This section looks for the biaxial strain in the (001) plane that gives HfTiW2Mo2 (Imm2) a density of 12.773 g/cm³, within 0.020 g/cm³. All runs use PBEsol in Quantum ESPRESSO 7.5. Calculations are available only at -2, -1, 0, +1 and +2 %.

The starting point is 0 %. There the value is 12.664 g/cm³.

A result that is too low calls for a change of setting. The change is chosen because stretching a crystal usually lowers its density. −2 % is taken next. It yields 12.893 g/cm³.

The straight line through the last two points gives −1.0 %. The nearest possible setting is −1 %. There the value is 12.778 g/cm³.

The tolerance is met. The search took three runs in total.